# Finding the biaxial strain in the (0001) plane at which Mg2AsI (R3m) has the wanted in-plane stress

At which biaxial strain in the (0001) plane does Mg2AsI (R3m) reach an in-plane stress of −3.0 GPa, within 0.3 GPa? We settle this with PBE+D3(BJ) calculations done in Quantum ESPRESSO. The available settings are -3, -1.5, +1.5 and +3 %, and any answer must come from this list.

A first run at +3 % yields 2.2 GPa. Our current value was too high. Physics helps here: more stretching needs more tensile stress. That fixes the side of the next setting, +1.5 %, and the run there gave 1.2 GPa. From a linear estimate through the last two points, the target lies near −4.8 %. We ran the closest available setting, −3 %, and obtained −2.9 GPa. That result falls inside the tolerance, and the search ends after three runs.